The biaxial strain in the (001) plane at which V2AuSbO7 (C2) reaches a chosen volume per atom

Using PET-MAD-S 1.6+D3(BJ) in UPET 0.3.1, we calculate the volume per atom of V2AuSbO7 (C2) at several values of the biaxial strain in the (001) plane until it reaches 14.01 Å³, within 0.04 Å³. Here the available settings are -1.5, 0, +1.5 and +3 %, and results exist for no others.

A first calculation at 0 % yields 14.28 Å³. We know that stretching a crystal usually gives it more volume. With the value so far too high, this tells us to continue with −1.5 %, and that run yields 13.98 Å³. This meets the target of 14.01 Å³ within the tolerance, which ends the search. Interpolating between the runs, we estimate that a value of exactly 14.01 Å³ would lie at about −1.35 %.